Finding the biaxial strain in the (0001) plane at which GaInO3 (R3c) reaches a target volume per atom

For GaInO3 (R3c), which biaxial strain in the (0001) plane brings the volume per atom to 11.13 Å³? We accept a result within 0.02 Å³. Calculations are done with PBEsol, using the unnamed code. Only -0.8, 0, +0.8 and +1.6 % can be used as settings.

The first run is at +1.6 %. It gives 11.23 Å³.

So far the value is too high. Physics helps here: stretching a crystal usually gives it more volume. The next run therefore uses +0.8 % and gives 11.13 Å³. That is close enough to 11.13 Å³. We stop here.